# Which pressure gives SiO2 (P6_222) the wanted density

This section looks for the pressure at which the density of SiO2 (P6_222) is 2.42 g/cm³, within 0.01 g/cm³. All runs use r2SCAN in the unnamed plane-wave code. Calculations can be carried out only at the following settings: -2, -1, 0, 0.9, 2.1, 22.5 and 30 GPa.

A first run at 0 GPa yields 2.44 g/cm³. So far the result is too high, and pressure raises the density. This points to −2 GPa as the next setting, which yields 2.40 g/cm³. The last two runs, joined by a straight line, put the target near −1.00 GPa. −1 GPa is the closest available setting and gives 2.42 g/cm³. The search is complete, since this value is within the tolerance.